Which share of Al replaced by In brings the lattice parameter c of Zn2Al3GaO8 (R-3m) to 14.5252 Å, within 0.0400 Å, was established by successive MACE-MPA-0+D3(BJ) calculations with MACE. Calculations are available only at 0, 33.3, 66.7 and 100 %, so the search is confined to these settings.

The search begins at 100 %, where the value is 15.1615 Å. With the first run placed at one end of the range of settings and its result too high, the remaining candidates all lay on one side, and the following run, at 66.7 %, gave 14.8296 Å. A linear estimate based on the two most recent runs places the target near 36 %, so the next calculation is made at 33.3 %, the closest available setting. It yields 14.5353 Å. That result falls within the tolerance, which brought the search to an end.